### W3Si5Ge (Fmm2): finding the pressure that gives a chosen change in volume per atom

Which pressure brings the change in volume per atom of W3Si5Ge (Fmm2) to −3.787 %, within 0.200 %? Calculations with PET-MAD-S 1.6, carried out in UPET, settle this. The settings open to calculation are 4, 8, 12 and 16 GPa.

The search starts at 16 GPa, where the value is −6.690 %. The opening run sat at one end of the range of settings. Its value is too low. This leaves only the settings on one side. The search continues with 12 GPa, which yields −5.279 %. By a linear estimate, the target lies at about 7.8 GPa. The closest setting we can use is 8 GPa, which gives −3.701 %. With this result the target is met within the tolerance. In total the search took three runs.

All of these runs are collected in the following table. They appear in the order in which they were carried out.

| pressure (GPa) | change in volume (%) |
|---|---|
| 16 | −6.690 |
| 12 | −5.279 |
| 8 | −3.701 |